The question is which of 13 crystals of space group R3m reaches an elastic constant C33 of 121 GPa within 6 GPa. Each candidate gets its own EAM calculation in LAMMPS. From earlier calculations I already have the mean nearest-neighbour distance for every candidate, listed below.

```
candidate    mean nearest-neighbour distance (Å)
Fe2Co3Pt3                                  2.565
Fe2Co2Ni                                   2.511
Fe2Co2Pt                                   2.524
Ni2PdPt                                    2.543
FeCo2Pd2                                   2.558
Co2Cu2Ag                                   2.552
Al3Cu3Ag                                   2.657
Fe2Co3Ni2Pt                                2.506
Al3NiAg                                    2.737
TiAl2Ag                                    2.879
Fe2Co2Pd                                   2.532
AlNiCu3                                    2.548
Ti2TaCo8W                                  2.527
```

The choice is guided by earlier results for crystals of space group R3m, where a larger mean nearest-neighbour distance has mostly come with a lower elastic constant C33.

My first calculation is for Fe2Co2Ni. The result is 276 GPa. That is too high, so I take a crystal with a larger mean nearest-neighbour distance: Al3NiAg, with 2.737 Å. It gives 129 GPa. Too high, so I move to a larger mean nearest-neighbour distance and pick TiAl2Ag (2.879 Å). The result is 119 GPa. I stopped here, since this crystal fits the target of 121 GPa.